### Searching crystals of space group Pmm2 for a given estimated Vickers hardness

The search covers 9 crystals of space group Pmm2 and seeks an estimated Vickers hardness of 3.9 GPa, within 0.1 GPa. Each step is one PET-OMat-S calculation in UPET. The formation energy of each candidate is known from earlier calculations and listed below.

\begin{tabular}{lr}
\hline
candidate & formation energy (eV/atom) \\
\hline
Al4SbAs3 & -0.3792 \\
AlGaIn2As4 & -0.3031 \\
AlIn3SbAsP2 & -0.2304 \\
In3SbP2 & -0.1537 \\
In8Sb3As5 & -0.1734 \\
Al3BAsP3 & -0.3367 \\
AlGaInP3 & -0.4094 \\
AlGaInAs3 & -0.3318 \\
AlGaInSb3 & -0.1207 \\
\hline
\end{tabular}

Earlier results for crystals of space group Pmm2 show that those with a higher formation energy mostly have a lower estimated Vickers hardness. This guides the choice.

For AlGaInAs3, the first candidate, the estimated Vickers hardness is 4.9 GPa. To lower the result, the next crystal has a higher formation energy: AlIn3SbAsP2, -0.2304 eV/atom, giving 4.3 GPa. By a straight line through the last two points, the target lies near a formation energy of -0.1628 eV/atom. In3SbP2, with -0.1537 eV/atom, comes closest and gives 3.9 GPa. With this result the target 3.9 GPa is met, and this crystal is the answer.